**Picking a crystal by surface energy from among films that contain tin**

We have 12 films that contain tin, and we want the one whose surface energy comes to 0.676 J/m², give or take 0.020 J/m². Each candidate gets its own MACE-MPA-0 calculation in MACE. Earlier calculations give us the mean nearest-neighbour distance of every candidate, as listed here:

```
candidate     crystal structure    film  mean nearest-neighbour distance (Å)
Li5Sn2(0001)               R-3m   6.6 Å                                2.739
SnSO(001)                 P2_13   8.6 Å                                2.155
AuSn4(001)                 Ccce   6.7 Å                                2.775
SnO2(100)                  I4/m  10.7 Å                                2.066
TiSnO4(100)               I-4m2   7.7 Å                                1.936
SnPb(11-20)                R-3m  10.2 Å                                3.262
GeSnN2(010)                Ima2   7.7 Å                                1.933
SnAs(110)             rock salt  12.1 Å                                2.782
CaSn(010)                  Cmcm  17.2 Å                                3.136
SnS2(110)                 I-42d  13.0 Å                                2.380
NiIrSn4(101)             P4/mmm   3.6 Å                                2.718
PbSnS2(110)              Pmc2_1  11.9 Å                                2.674
```

We can use a trend from earlier results: among films that contain tin, when the mean nearest-neighbour distance goes up, the surface energy mostly goes down. So when the surface energy should be lower, we pick a candidate whose mean nearest-neighbour distance is larger.

1. Starting with Li5Sn2(0001), the surface energy is 0.641 J/m².
2. With the value below the target, NiIrSn4(101) is tried next for its smaller mean nearest-neighbour distance of 2.718 Å. The result is 0.668 J/m².

This result is close enough to 0.676 J/m², which makes it the crystal we were after.